Using GPAW 26.7.0 with r2SCAN, the workflow calculates the minimum direct gap of 13 crystals that contain magnesium one by one until it finds a value of 1.33 eV, within 0.10 eV. The following table gives the volume per atom of the candidates, taken from calculations made earlier.

| candidate | structure | volume per atom (Å³) |
|---|---|---|
| Mg3ZnCd2Se3S3 | Cm | 24.6 |
| Mg2Ge | antifluorite | 21.6 |
| MgPbTeSe | R3m | 27.7 |
| CsMgF3 | cubic perovskite | 14.8 |
| MgZn2O3 | I-4m2 | 11.8 |
| Mg3ZnSe4 | P4/mmm | 20.1 |
| Mg4SiSnO8 | F-43m | 10.4 |
| MgSnPbTe3 | P3m1 | 31.2 |
| Mg3P2 | Pn-3m | 21.5 |
| MgCdS2 | P4/mmm | 19.1 |
| Mg2TeS | I-42d | 27.7 |
| MgSb2C2 | P-3m1 | 17.9 |
| MgTiO3 | R-3 | 10.3 |

Since, among crystals that contain magnesium, the minimum direct gap has mostly been smaller where the volume per atom is larger, the workflow takes this into account when choosing the next candidate.

The first candidate is Mg2Ge, whose minimum direct gap comes out as 1.66 eV. Since the result lies above the target, a crystal with a larger volume per atom is taken next: MgPbTeSe, at 27.7 Å³, which gives 1.41 eV. This crystal satisfies the target within the tolerance, which ends the search after two runs.